## Which biaxial strain in the (0001) plane gives NiTe (NiAs type) the wanted density

The question was at which biaxial strain in the (0001) plane the density of NiTe (NiAs type) reached 8.69 g/cm³, within 0.01 g/cm³. We answered it with PBEsol calculations in GPAW. We could run the calculations at -0.5, 0, +0.5 and +1 % and at no other settings.

The first run was at 0 %. It gave 8.79 g/cm³. So far the result was too high. It is known that stretching a crystal usually lowers its density. That pointed to +1 % as the next setting. The run gave 8.70 g/cm³. That met the tolerance. The search was over after two runs.